**A search among crystals of space group P4mm for a given formation energy**

The question is which of the 12 crystals of space group P4mm reaches a formation energy of -2.46 eV/atom within 0.10 eV/atom. Each candidate gets its own calculation with PBEsol in Quantum ESPRESSO.

The mean atomic mass of each candidate is already known:

```
candidate    mean atomic mass (u)
TiTaAlRh                     89.7
BaPd2SbP                    100.6
TaAlCoNi                     81.4
SrCaZr2O6                    40.6
ScZrMnCo                     62.5
ScNbMnCo                     62.9
Al3NiIrRu                    72.2
WSeO6                        44.9
Li2PbBiP                     92.2
Fe2Co2NiPt                   80.6
MnNi3Pt4                    126.4
Mn3ZnAl5Cu3                  46.3
```

Among crystals of space group P4mm, those with a higher mean atomic mass mostly have a higher formation energy. Earlier results show this. The search uses it.

The search starts with SrCaZr2O6. The result is -3.31 eV/atom. This is below the target. A candidate with a higher mean atomic mass is needed, and ScZrMnCo (62.5 u) is chosen. It gives -0.16 eV/atom. By a straight line through the last two results, the target lies near a mean atomic mass of 46.5 u. Mn3ZnAl5Cu3 comes closest among the rest (46.3 u) and gives -0.20 eV/atom. The value is too high. So the next pick is WSeO6, whose mean atomic mass is lower, at 44.9 u. It gives -1.14 eV/atom. Nothing was found in four runs. By the search rule and the results so far, the mean atomic mass of the wanted crystal lies between 40.6 u and 44.9 u. No candidate left to try falls there. The closest was SrCaZr2O6's, -3.31 eV/atom.